## Locating the biaxial strain in the (0001) plane at which AlGa4As3P2 (R3m) attains a prescribed volume per atom

We ask what biaxial strain in the (0001) plane brings the volume per atom of AlGa4As3P2 (R3m) to 21.51 Å³, allowing a deviation of 0.03 Å³. The answer is sought through calculations with LDA in VASP. Only the settings -1, -0.5, 0, +0.5 and +1 % are open to calculation, which means that the value in question has to be located within this fixed set.

We begin at 0 %, where the calculation gives 21.18 Å³.

It is known that stretching a crystal usually gives it more volume. With the current value too low, this fixes the side on which the search must continue, and the run with +1 % returned 21.51 Å³.

The result falls within the tolerance of the target, and the search is complete after two runs.